The question here is at which thickness of a film with (0001) faces the band gap of ScInO3 (R-3) reaches 2.056 eV, within 0.030 eV. Calculations with LDA in CP2K are used to answer it. Relaxed structures were taken from a prior step with PBE. Only the settings 4.8, 9.7, 14.5 and 19.4 Å were available for the runs.

With 9.7 Å as the first setting, the result is 2.675 eV. Since the value is too high and one run alone cannot show the direction, a second run follows at 14.5 Å, giving 2.678 eV. The last step went the wrong way, so the next run is at 4.8 Å, on the other side. It gives 2.038 eV. Here the tolerance is met, and the search stops after three runs in total.

The table below lists all runs described above, in the order in which they were carried out.

| thickness (Å) | band gap (eV) |
|---|---|
| 9.7 | 2.675 |
| 14.5 | 2.678 |
| 4.8 | 2.038 |